# A search of crystals of space group Fmmm for a given density

Goal: a density of 3.0 g/cm³, within 0.7 g/cm³, among 9 crystals of space group Fmmm. Candidates are run singly with PBEsol in VASP. Candidates and their mean atomic mass, known beforehand:

| candidate | mean atomic mass (u) |
|---|---|
| B | 10.81 |
| W | 183.84 |
| Be | 9.01 |
| Se | 78.97 |
| Re | 186.21 |
| Rb | 85.47 |
| Nb | 92.91 |
| Pd | 106.42 |
| Zn | 65.38 |

Among crystals of space group Fmmm, a higher mean atomic mass has mostly gone with a higher density in earlier results. The search uses this to choose candidates. Starting with Pd, the calculated density is 11.2 g/cm³. The value is too high. B, whose mean atomic mass is lower at 10.81 u, gives 2.7 g/cm³. That meets the target within the tolerance. This crystal is the one sought, and the search ends here.